ScGaIn2O6 (R3): the biaxial strain in the (0001) plane is sought at which the mean nearest-neighbour distance equals 2.0366 Å within 0.0010 Å. Runs use PBEsol in VASP 6.6.1. Runs are available only at -0.75, 0, +0.75 and +1.5 %.

Starting at 0 %, the calculation gives 2.0434 Å. Stretching a crystal usually moves its atoms apart. With the value too high, the next run uses -0.75 % and gives 2.0366 Å. The target was 2.0366 Å. This result is within tolerance, and the search stops here.